### Tuning the density of NiPt3Si3Ge (Pm) by varying the biaxial strain in the (001) plane

Using PBE in CP2K 2026.2, we searched for the biaxial strain in the (001) plane at which NiPt3Si3Ge (Pm) has a density of 10.866 g/cm³, within 0.020 g/cm³. Only -1.6, -0.8, 0, +0.8 and +1.6 % are available as settings for the runs.

The first run, at 0 %, gives 11.021 g/cm³. The current result is too high. Because stretching a crystal usually lowers its density, the search moved to +0.8 %, which gave 10.941 g/cm³. A straight line through the last two runs reaches the target at about +1.55 %. The nearest available setting is +1.6 %, which gives 10.860 g/cm³. The target was 10.866 g/cm³, and this result is within the tolerance. The search ended after three runs.